My target is a density of 6.63 g/cm³ for BiSb3Te3Se3 (R3m), with a tolerance of 0.01 g/cm³. I vary the biaxial strain in the (001) plane and calculate each setting with r2SCAN+D3(BJ) in VASP. I have set up calculations at -2.25, -1.5, -0.75 and 0 % only. Settings between these values are not possible.

My first calculation was at -2.25 %. The result is 6.69 g/cm³.

The value so far was too high. Since stretching a crystal usually lowers its density, I moved to -1.5 %, on the side this points to, and obtained 6.64 g/cm³. This result lies within the tolerance, and I ended the search at this point.